The question is which of 12 films with (010) faces that contain nitrogen has a minimum direct gap of 1.326 eV, within 0.050 eV. The minimum direct gap is calculated with PBEsol in GPAW 26.7.0, one candidate at a time.

Earlier calculations give the mean nearest-neighbour distance for each candidate, as shown below.

```
candidate     crystal structure    film  mean nearest-neighbour distance (Å)
Ge2PNO(010)                  Cc   9.3 Å                                1.896
YScN2(010)                 C2/m   5.0 Å                                2.153
ZnGeN2(010)              Pna2_1  12.8 Å                                1.881
Y4InN5(010)                Immm   9.7 Å                                2.332
TaNO(010)                P2_1/c   5.0 Å                                1.925
KCSN(010)                  Pbcm   6.6 Å                                1.685
InAlN2(010)              Pna2_1   6.6 Å                                1.902
HfGeN2O(010)                 Cc  12.3 Å                                1.832
TiSiN2O(010)                 Cc   8.7 Å                                1.701
GeSnN2(010)                Ima2  11.5 Å                                1.930
Ge2SiN4(010)             P2_1/m   4.6 Å                                1.745
YScInN3(010)               Imm2   9.4 Å                                2.255
```

Earlier results for films with (010) faces that contain nitrogen show that those with a larger mean nearest-neighbour distance mostly have a smaller minimum direct gap, and this trend guided the choice. The search begins with TaNO(010), which gives 0.675 eV. As the value is below the target, HfGeN2O(010) is chosen next for its smaller mean nearest-neighbour distance of 1.832 Å, and it gives 1.908 eV. From the last two results, a linear estimate points to a mean nearest-neighbour distance of about 1.876 Å. Among the crystals not yet calculated, ZnGeN2(010) lies nearest, at 1.881 Å, and gives 1.607 eV. The result lies above the target, and the search moves to a larger mean nearest-neighbour distance. For InAlN2(010) (1.902 Å) the calculation yields 1.300 eV. Its result meets the target of 1.326 eV within the tolerance, which identifies it as the crystal sought.